Which of 14 crystals that contain sodium has a band gap of 3.42 eV, within 0.10 eV? The band gap is calculated for one candidate at a time with PBE in VASP.

For each candidate, earlier calculations provide the formation energy:

| candidate | structure | formation energy (eV/atom) |
|---|---|---|
| Na2ZnS2 | Ibam | -0.9819 |
| Na2CrFeF6 | C2/m | -2.3187 |
| Na2Mn2SbAs | P4mm | -0.1945 |
| Cs2NaMoF6 | Fm-3m | -2.6488 |
| KNaBr3 | R-3c | -1.2308 |
| Na4Tl3Cu | P-4m2 | -0.0177 |
| KNa3Te2 | P-4m2 | -0.9294 |
| Na4MnTe2Cl2 | I4/mmm | -0.9924 |
| Na3VO4 | I-42m | -2.1699 |
| NaLiTa2O6 | Pmm2 | -2.6633 |
| NaScAg2As2 | P-62m | -0.5350 |
| RbNaH2O2 | Pm | -1.2725 |
| NaLiV2O4 | P-3m1 | -2.2604 |
| Na3Sc3Ag6As4P2 | P321 | -0.5432 |

Since earlier results for crystals that contain sodium show a smaller band gap mostly where the formation energy is higher, the candidates are chosen with this in mind.

First comes KNa3Te2, whose band gap comes out as 1.98 eV. With the value below the target, Na3VO4 is tried next for its lower formation energy of -2.1699 eV/atom. The result is 3.82 eV. With the value above the target, RbNaH2O2 is tried next for its higher formation energy of -1.2725 eV/atom. The result is 2.51 eV. After three runs, the search ends without a match. The results and the guiding rule place the formation energy of the wanted crystal between -2.1699 eV/atom and -1.2725 eV/atom, but no candidate not yet tried lies in that interval. Closest result: Na3VO4, with 3.82 eV.